## NiSi2 (fluorite): finding the pressure that gives a chosen elastic constant C44

The task is to find the pressure that gives NiSi2 (fluorite) an elastic constant C44 of 90.3 GPa, to within 0.8 GPa. The elastic constant C44 is calculated with PBEsol in Quantum ESPRESSO. Only the settings 0, 4, 8, 12 and 16 GPa can be computed.

The first run, at 0 GPa, gives 75.2 GPa. With the first run at the edge of the range and its value too low, one side of the range is closed. The next run is at 8 GPa. Its value is 83.4 GPa. A straight line through the last two runs reaches the target at about 14.7 GPa. The nearest available setting is 16 GPa, and it gives 90.3 GPa. This lies within the tolerance. The search ends here.